Among 9 crystals of space group R32, one with a band gap of 4.22 eV within 0.10 eV is searched for. Each candidate is calculated in turn with LDA using FLEUR MaX-R8.1. Relaxation of the crystal structures had been carried out with PBE in advance. The following table gives the mean atomic mass of each candidate, known in advance.

```
candidate  mean atomic mass (u)
ScInO3                       42
Au5Bi                       199
MgSnO3                       38
MgGeO3                       29
Zr3Te2S                      93
GaInO3                       47
ScAlO3                       24
ScGaO3                       33
BaAl2PbO6                    49
```

Among crystals of space group R32, a higher mean atomic mass has mostly been found together with a smaller band gap in earlier calculations, and the search is guided accordingly.

Zr3Te2S is calculated first, giving 0.00 eV.

The result is too low. ScAlO3, whose mean atomic mass is lower at 24 u, follows and gives 4.24 eV.

The search among the crystals ends here, since this one fulfils the condition.